Finding the pressure at which SnSiO4 (P2_1) reaches a target lattice parameter a

The task is to bring the lattice parameter a of SnSiO4 (P2_1) to 4.98 Å, within 0.03 Å, by changing the pressure. Each run is a SevenNet-0 calculation in SevenNet 0.13.0. We can only run the calculation at 0, 1.5, 3 and 4.5 GPa. No other settings are available.

The first setting is 0 GPa. It gives 5.34 Å. The last run gives a value that is too high. The next setting follows from the fact that pressure usually shortens the lattice parameters. It is 1.5 GPa, and it gives 5.25 Å. This is closer, but still short of the target. The next run is at 3 GPa, further on. The result is 5.00 Å. That is within the tolerance, so the search stops here.